The aim was to find the biaxial strain in the (10-10) plane at which the band gap of SiO2 (P6_222) came to 5.55 eV, within 0.01 eV. The runs used BLYP in Quantum ESPRESSO. Before these calculations, the crystal structures had been relaxed with r2SCAN. Only a fixed set of settings was available for the simulations: -1.2, 0, +1.2 and +2.4 %.

At -1.2 %, the starting point, the result was 5.79 eV. Since the first run, at one end of the settings, had landed too high, the remaining candidates all lay on one side of it. The calculation at +1.2 % followed and returned 5.67 eV. That step went the right way but not far enough, so the next run was at +2.4 %, further on. It gave 5.55 eV. That settled it. The result lay within the tolerance, and three runs had been enough.